Task: among 15 crystals that contain magnesium, find one with a mean nearest-neighbour distance of 2.4874 Å (tolerance 0.0300 Å). Method: SevenNet-l3i5, in SevenNet, one candidate per run. The mean atomic mass of each candidate is already known:

```
candidate,mean atomic mass (u)
Mg3Zn2CdTe6 (Pm),90.1
Mg4ZrSiO8 (C2/m),24.6
Mg8SeS7 (P3m1),31.1
Mg4SnTe2S3 (I4mm),56.7
MgBe3O4 (Cm),14.4
MgCuAs (P4/nmm),54.3
MgZn2Au3 (P-3m1),124.3
MgH2 (rutile),8.8
MgZn2CdSe4 (Amm2),72.9
YMg2TaO6 (P4/mmm),41.4
Mg3ZnSe4 (Pm-3m),56.8
MgMn2O4 (Cmcm),28.3
Mg2PI (R3m),51.6
SrMg (CsCl type),56.0
Mg2Hg2SeS3 (P3m1),78.1
```

Among crystals that contain magnesium, a higher mean atomic mass has mostly gone with a larger mean nearest-neighbour distance in earlier results. The choice of candidate follows this trend. Run 1, SrMg: 3.6291 Å. The result exceeds the target. Next: MgBe3O4, whose mean atomic mass is lower (14.4 u). Result: 1.6798 Å. The last two results, joined by a straight line, place the target near a mean atomic mass of 31.6 u. Mg8SeS7, with 31.1 u, comes nearest and gives 2.4748 Å. The target is 2.4874 Å, and this crystal meets it. Total: three runs.